This memo tracks a search: for PdGeO2 (R-3m), what biaxial strain in the (0001) plane brings the strain normal to the plane to −1.86 % within 0.20 %? Each run uses PBEsol in VASP. The settings available for runs are -2.4, -1.2, +1.2 and +2.4 %, and only those.

Our first run is at −2.4 %. It comes out at 2.64 %.

So far the result is too high. We know that a crystal that is stretched in a plane usually gets thinner across it, so that points to +1.2 % as the next setting. It gives −0.95 %.

A straight line through the last two runs reaches the target at about +2.1 %. The nearest available setting is +2.4 %, which gives −1.80 %.

That is inside the tolerance, so the search stops here after three runs.

The runs described above are gathered in the following table, listed in the order they were run.

```
strain (%)	normal strain (%)
-2.4	2.64
1.2	-0.95
2.4	-1.80
```